The task is to find the biaxial strain in the (0001) plane at which Ga8Te3Se5 (P3m1) has a density of 5.094 g/cm³, within 0.020 g/cm³. I use r2SCAN+D3(BJ) calculations in VASP for it. Keep in mind that the setup allows 0, +1.5, +3 and +4.5 % and nothing else.

Starting at 0 %, I get a value of 5.202 g/cm³. At this point the result is too high, and stretching a crystal usually lowers its density. That points to +1.5 %, and the run there gives 5.084 g/cm³. That result is close enough to 5.094 g/cm³, and the search ends after two runs. Interpolating between the runs, exactly 5.094 g/cm³ would come at about +1.37 %.